The task is to find the pressure that gives GeSb2Se4 (I-4m2) a lattice parameter c of 10.7858 Å, to within 0.0200 Å. The lattice parameter c is calculated with LDA in Quantum ESPRESSO 7.5. Calculations can be run only at the settings 0, 2, 4 and 6 GPa.

The search starts at 0 GPa, where the value is 11.0513 Å. The value so far is too high. It is known that pressure usually shortens the lattice parameters. The next setting is therefore 4 GPa, on the side this points to. It gives 10.7998 Å. The tolerance is satisfied. The search therefore ends.